### Screening crystals of space group P-62m that contain tin for a given density

Which of 11 crystals of space group P-62m that contain tin has a density of 6.7 g/cm³, within 0.1 g/cm³? To answer this, candidates are calculated one after another using PBE in VASP.

The candidates, with their previously known mean atomic masses, are these:

```json
[
  {"candidate": "Ge5Sn", "mean atomic mass (u)": 80},
  {"candidate": "Si2Sn5", "mean atomic mass (u)": 93},
  {"candidate": "Si5Sn", "mean atomic mass (u)": 43},
  {"candidate": "Sn5As3", "mean atomic mass (u)": 102},
  {"candidate": "Mg3Sn2N2", "mean atomic mass (u)": 48},
  {"candidate": "Sn2TeO3", "mean atomic mass (u)": 69},
  {"candidate": "SnSe5", "mean atomic mass (u)": 86},
  {"candidate": "Ti2Sn", "mean atomic mass (u)": 71},
  {"candidate": "SnF5", "mean atomic mass (u)": 36},
  {"candidate": "SiSn5", "mean atomic mass (u)": 104},
  {"candidate": "Si3Sn2", "mean atomic mass (u)": 64}
]
```

The choice is guided by earlier results for crystals of space group P-62m that contain tin, in which a higher mean atomic mass usually accompanies a higher density.

1. A first calculation, for SnSe5, returns 6.0 g/cm³.
2. The value falls short of the target, so the next candidate should have a higher mean atomic mass. Sn5As3, at 102 u, gives 6.6 g/cm³.

This is the crystal that was sought, and the search ends here.